Among 13 crystals that contain hydrogen, a crystal with a band gap of 2.6 eV, within 0.1 eV, is sought. Each candidate is calculated in turn with PBEsol using GPAW.

For every candidate, the mean atomic mass is known in advance, as listed here.

```
candidate,structure,mean atomic mass (u)
LiV2HO6,R3,20.58
Pb2PH,P3m1,111.60
ZrH,P4_2/mmc,46.12
BaScGeH,P-6m2,63.98
Na2PtH6,Fm-3m,27.46
BaH2,P6_3/mmc,46.45
FeHSe2,Cmcm,53.70
Li2HCl,R-3m,12.58
TiWH2O6,R3,32.97
CaMg3H8,Immm,10.09
NiHS2,Cmcm,30.96
YGaH2S2,Pmm2,37.46
Na3LiH4,Pm-3m,9.99
```

The choice of candidates follows a trend seen in earlier results for crystals that contain hydrogen, where a higher mean atomic mass mostly goes with a smaller band gap.

1. The first candidate is NiHS2, with a calculated band gap of 0.0 eV.
2. This is below the target, so the next candidate has a lower mean atomic mass: CaMg3H8, with a mean atomic mass of 10.09 u. It gives 2.5 eV.

This crystal therefore meets the criterion, and the search stops after two runs.